Finding the pressure that gives C (diamond) the wanted transverse speed of sound

I looked for the pressure that brings the transverse speed of sound of C (diamond) to 12.244 km/s, within 0.006 km/s, using PBEsol in Quantum ESPRESSO. The calculations can only be done at 0, 4, 8 and 12 GPa. Any answer has to come from that set.

First run: 0 GPa, giving 12.201 km/s. That first value was too low, and because it came from the setting at the edge of the range, there's just one direction left to try. 8 GPa came next and gave 12.278 km/s. Drawing a straight line through the last two results puts the target at roughly 4.5 GPa. The closest available setting, 4 GPa, gives 12.241 km/s. That's within the tolerance, so the search is done.